At what biaxial strain in the (11-20) plane does the density of Rb4Au7Sn2 (R-3m) reach 7.78 g/cm³, to within 0.01 g/cm³? This question is addressed here by calculations with PBE in VASP. The set of settings at which calculations were possible is limited to 0, +0.75, +1.5 and +2.25 %.

The search begins at 0 %, where the value obtained is 7.88 g/cm³.
At this stage the result is too high. It is known that stretching a crystal usually lowers its density, and the search therefore moves to +0.75 %. This setting gives 7.83 g/cm³.
A straight line through the preceding two runs meets the target at approximately +1.50 %. Since +1.5 % is the nearest setting available, the calculation is made there, giving 7.78 g/cm³.
This meets the target: at +1.5 %, the value is 7.78 g/cm³.